## Finding the biaxial strain in the (110) plane that gives CsI (CsCl type) a target mean nearest-neighbour distance

We search for the biaxial strain in the (110) plane that brings the mean nearest-neighbour distance of CsI (CsCl type) to 3.901 Å ± 0.007 Å. All runs use PBE in VASP. The choice of setting is limited to -3.6, -2.4, -1.2 and 0 %.

At 0 %, the first run gives 4.044 Å.
The last result is too high, and stretching a crystal usually moves its atoms apart. The next setting is -2.4 %. It yields 3.947 Å.
A straight line through the last two runs reaches the target at about -3.5 %. The nearest available setting is -3.6 %. It gives 3.899 Å.
The target is met within the tolerance, and the search is complete.

Table of all runs, in the order carried out:

```
strain (%)  mean nearest-neighbour distance (Å)
0                                         4.044
-2.4                                      3.947
-3.6                                      3.899
```